K2BrCl (R-3m): locating the biaxial strain in the (0001) plane that yields a chosen mean nearest-neighbour distance

Using PBEsol in VASP 6.6.1, runs on K2BrCl (R-3m) are made at several values of biaxial strain in the (0001) plane until the mean nearest-neighbour distance comes to 3.170 Å, within 0.001 Å. The accessible settings are limited to -0.5, 0, +0.5 and +1 %, and the answer is therefore confined to these values.

At 0 %, the result was 3.176 Å. Since the value so far is too high and stretching a crystal usually moves its atoms apart, the search continued with -0.5 %. This run gave 3.170 Å. This result falls within the accepted tolerance around the target of 3.170 Å. No further setting was tested.